# Selection of crystals of space group P-1 with a given band gap

This section looks for a band gap of 1.17 eV, to within 0.10 eV, among 13 crystals of space group P-1. The band gap of each candidate is computed separately with r2SCAN+D3(BJ)-ATM in the unnamed code.

For each candidate, the volume per atom from earlier calculations is given in the table.

```
candidate,volume per atom (Å³)
HC4BrN,13.65
H2C6S2I2O,17.05
H16C11O2,8.08
C4S3N5,13.68
NbAsO4,13.54
TeH5C9ClO,12.19
H16C11S2,8.91
NbAlO4,11.92
H5C9SClO,11.11
H10C15O2,9.35
As2H2C9S2Cl2,16.14
H2C7S6,15.34
TeH2C6S2I2,20.04
```

Since earlier results for crystals of space group P-1 mostly pair a larger volume per atom with a smaller band gap, the candidates are chosen accordingly. A first calculation for NbAsO4 gives 2.61 eV. The value is too high, so we turn to H2C6S2I2O, whose volume per atom is larger at 17.05 Å³. Its result is 0.00 eV. From a straight line through the two latest results, the target corresponds to a volume per atom of roughly 15.48 Å³. Among the remaining crystals, H2C7S6 (15.34 Å³) is closest. Its result is 1.21 eV. With a result inside the tolerance, this is the crystal sought, found after three runs.